Goal: a density of 7.53 g/cm³ (within 0.02 g/cm³) for Bi4P2Te5Se (P3m1), to be reached by adjusting the biaxial strain in the (10-10) plane. All runs used PBEsol in VASP 6.6.1. Only the settings -2, -1, 0, +1 and +2 % were available for runs.

The first run, at 0 %, gave 7.71 g/cm³. Result too high. Because stretching a crystal usually lowers its density, the search moved to +2 %, which returned 7.53 g/cm³. The result lay within the tolerance, so the search stopped there.